At which thickness of a film with (001) faces does the minimum direct gap of MgO (rock salt) reach 3.781 eV, within 0.009 eV? This is answered with LDA calculations in GPAW. The accessible settings are limited to 6.2, 8.3, 10.4 and 12.5 Å, and no intermediate values can be run.

A first run at 8.3 Å yields 3.735 eV.

A second run at 6.2 Å is needed, as the value is too low and one point does not show the direction. It gives 3.637 eV.

A run on the other side, at 12.5 Å, follows because the last step led away from the target. It gives 3.810 eV.

The target lies between the results at 8.3 Å and 12.5 Å, so the next run is at 10.4 Å, between the two. It gives 3.783 eV.

Here the result falls within the tolerance, which concludes the search.